Selection of a crystal of prescribed minimum direct gap from crystals of four elements

Which of 12 crystals of four elements has a minimum direct gap of 1.757 eV (tolerance 0.090 eV)? Candidates are evaluated sequentially with LDA in VASP. Input structures were relaxed with PBEsol in a separate step. The candidates and their known mean atomic mass:

| candidate | mean atomic mass (u) |
|---|---|
| AlGa4InP6 (R3) | 51 |
| YAlGa2O6 (Cm) | 35 |
| ZnTeH4N2 (P2_1) | 28 |
| ScGaInN3 (P3m1) | 45 |
| La2TiZnO6 (Fm-3m) | 49 |
| Cs2GaCuCl6 (P-3m1) | 61 |
| ZrHfGe2O8 (Amm2) | 45 |
| Ca3AsPO8 (R3m) | 27 |
| Si2Ge3SnN8 (Pm) | 36 |
| Ca2LaNbO6 (Pmm2) | 41 |
| LaAgSO (P4/nmm) | 74 |
| CaZnW2O8 (P2) | 50 |

The selection is guided by earlier results for crystals of four elements: in these, the minimum direct gap mostly falls as the mean atomic mass rises. The search starts with AlGa4InP6: 1.160 eV. The value falls short of the target. ScGaInN3, whose mean atomic mass is lower at 45 u, is calculated next. It gives 1.803 eV. This is the crystal that was sought, and the search ends.